Mean nearest-neighbour distance of Ni2PbO3 (Cmmm) as a function of pressure

This section describes a search for the pressure that brings the mean nearest-neighbour distance of Ni2PbO3 (Cmmm) to 1.993 Å, within a tolerance of 0.001 Å. All runs used r2SCAN in VASP. Only the settings 0, 2, 4 and 6 GPa are accessible in these calculations.

A first run at 0 GPa gives 2.000 Å. At this point the value is too high. It is known that pressure usually brings the atoms closer together. Following this, we chose 2 GPa, which gives 1.993 Å. With this, the target of 1.993 Å is met within the tolerance, and the search is finished after two runs.